Adjusting strain along [100] under uniaxial stress to reach a target density of states near the Fermi level for FeNi (P4/mmm)

At which strain along [100] under uniaxial stress does the density of states near the Fermi level of FeNi (P4/mmm) reach 0.601 states/eV per atom, within 0.003 states/eV per atom? I answer this with r2SCAN calculations in the unnamed plane-wave code. Only the following settings can be used for a run: -3, -1.5, 0, +1.5 and +3 %.

The first run, at 0 %, gives 0.635 states/eV per atom.
The value is above the target. With a single run I cannot tell which direction lowers it, so I try -3 % next and get 0.591 states/eV per atom.
The target is between what -3 % and 0 % gave, so I go to -1.5 % in between and get 0.608 states/eV per atom.
The search ends without a match. The target of 0.601 states/eV per atom lies between the results for -3 % and -1.5 %, two neighbouring settings, but neither result is within the tolerance. The closest is -1.5 %, with 0.608 states/eV per atom. A straight line between the two results reaches the target at about -2.1 %.

I collect all of the runs in the following table, in the order in which they were made.

```
strain (%)	DOS within 0.2 eV of the Fermi level (states/eV per atom)
0	0.635
-3	0.591
-1.5	0.608
```